One candidate at a time, HSE06 calculations in VASP 6.6.1 give the band gap of 8 crystals of space group Amm2, with the aim of reaching 2.7 eV within 0.1 eV. Structural relaxation had been done earlier, with PBEsol.

The table below gives the known mean atomic mass of each candidate.

\begin{tabular}{lr}
\hline
candidate & mean atomic mass (u) \\
\hline
PbTiO3 & 60.61 \\
ZrHfTi2O8 & 41.12 \\
KLaTi2O6 & 36.97 \\
BaTi2SnO6 & 44.78 \\
Cd4Te2SeS & 101.98 \\
Al2Ga2As3P & 56.14 \\
In2IBr & 109.11 \\
ZrHf2Pb3O9 & 80.92 \\
\hline
\end{tabular}

Since earlier results for crystals of space group Amm2 show that those with a higher mean atomic mass mostly have a smaller band gap, the mean atomic mass of each candidate offered a guide to where its band gap would lie.

The search starts with KLaTi2O6, which gives a band gap of 3.3 eV. This is above the target, and Al2Ga2As3P is chosen next for its higher mean atomic mass of 56.14 u. It yields 1.9 eV. A straight line through the last two results puts the target at a mean atomic mass of about 45.19 u. Of the candidates left, BaTi2SnO6 comes nearest (44.78 u), and it gives 2.7 eV. This is the crystal sought, since its result meets the target of 2.7 eV.